Question: which of the 10 crystals of space group P3m1 reaches a band gap of 0.987 eV, within 0.090 eV? It is answered by calculating one candidate at a time with HSE06@PBE in GPAW 26.7.0. All structures come from an earlier relaxation with PBE, a different method. The mean atomic mass of each candidate is already known:

| candidate | mean atomic mass (u) |
|---|---|
| YAl3Ga2N6 | 32.78 |
| Cd3Te2Se | 111.90 |
| Ga3AlAs4 | 66.98 |
| Be3HgSeS3 | 50.35 |
| Mg8TeSe3S4 | 42.95 |
| Na2Li2Se3O | 39.10 |
| Zn3CdO4 | 46.57 |
| ZnCd3Te2Se2 | 101.97 |
| NaAlGaAgO4 | 36.45 |
| MgZn7S8 | 46.15 |

Guide for the choice: in earlier results for crystals of space group P3m1, the band gap is mostly smaller where the mean atomic mass is higher.

For Na2Li2Se3O, the first candidate, the calculation gives 1.140 eV.

Too high. Next is Mg8TeSe3S4, chosen for its higher mean atomic mass of 42.95 u, and it gives 2.011 eV.

Against the rule of thumb, Mg8TeSe3S4 moved the value away from the target. The mean atomic mass alone does not decide, and the search goes on. To bring the value down, Ga3AlAs4 is taken next, since its mean atomic mass is higher (66.98 u). The result is 1.113 eV.

Above the target: a higher mean atomic mass is needed, and ZnCd3Te2Se2, at 101.97 u, gives 0.923 eV.

Since this result meets the target within the tolerance, this crystal is the answer.